### Finding the biaxial strain in its plane that gives Bi2Te2Se (single layer) a target film height

The task is to find the biaxial strain in its plane at which Bi2Te2Se (single layer) has a film height of 7.15 Å, within 0.01 Å. Calculations with PBEsol in VASP provide the answer. For this task, you pick your runs from -0.8, 0, +0.8 and +1.6 % and from nothing else.

At 0 %, the first calculation yields 7.21 Å.

The value is above the target. A single run gives no direction, so you try +1.6 % next and get 7.08 Å.

A linear estimate from the last two runs points to about +0.74 %. You take the closest setting, +0.8 %, and get 7.14 Å.

At +0.8 % the result, 7.14 Å, lies within the tolerance. This takes three runs in total.